The question here is at which biaxial strain in the (100) plane the volume per atom of Si3Ge3N8 (Imm2) reaches 9.20 Å³, within 0.02 Å³. I answered it with r2SCAN calculations in VASP. Keep in mind that we can run it at 0, +0.75, +1.5 and +2.25 %, and at no other setting.

I started at 0 %, which gave 9.07 Å³. Up to now the value is too low. It is known that stretching a crystal usually gives it more volume. Following that, the search moves on to +0.75 %, where the result is 9.19 Å³. This result is close enough to 9.20 Å³, so no further runs are needed. The search took two runs in total.